Goal: among 13 films that contain carbon, find one whose work function is 3.52 eV within 0.06 eV. Calculations use PBEsol in Quantum ESPRESSO, one crystal at a time.

Here is the mean nearest-neighbour distance of each candidate, taken from earlier calculations.

| candidate | crystal structure | film | mean nearest-neighbour distance (Å) |
|---|---|---|---|
| ZrTiC(11-20) | R3m | 8.0 Å | 2.1020 |
| Hf2TiC3(001) | Immm | 4.8 Å | 2.1880 |
| TiTaC2(001) | – | 9 Å, Ti at the surface | 2.1171 |
| LiC6(10-10) | P6/mmm | 11.2 Å | 1.5095 |
| TiNbCN(11-20) | P3m1 | 4.4 Å | 2.0261 |
| YNiC2(010) | Amm2 | 6.7 Å | 1.7891 |
| Sr4AlAuC2(001) | – | 10 Å, Al at the surface | 2.4596 |
| Zr4CN(100) | Cmmm | 7.6 Å | 2.2387 |
| LaC2(001) | I4/mmm | 13.1 Å | 1.7115 |
| TiTaVC3(110) | I4mm | 6.5 Å | 2.0596 |
| TaCrC2(10-10) | R-3m | 5.3 Å | 1.9253 |
| Ta2CN(11-20) | P3m1 | 9.7 Å | 2.0171 |
| TaNb2C3(010) | Immm | 4.4 Å | 2.1332 |

Among films that contain carbon, mean nearest-neighbour distance and work function mostly move in opposite directions: a larger mean nearest-neighbour distance tends to mean a smaller work function. This guides our choice. For LaC2(001), the first candidate, the work function is 4.11 eV. Since the result is too high, the next candidate has a larger mean nearest-neighbour distance: TaCrC2(10-10), at 1.9253 Å, giving 4.50 eV. The result for TaCrC2(10-10) moved away from the target, against the rule of thumb. So the mean nearest-neighbour distance is not all that counts. We continue. Since the result is too high, the next candidate has a larger mean nearest-neighbour distance: Zr4CN(100), at 2.2387 Å, giving 3.50 eV. That is the crystal we were after. The search ends.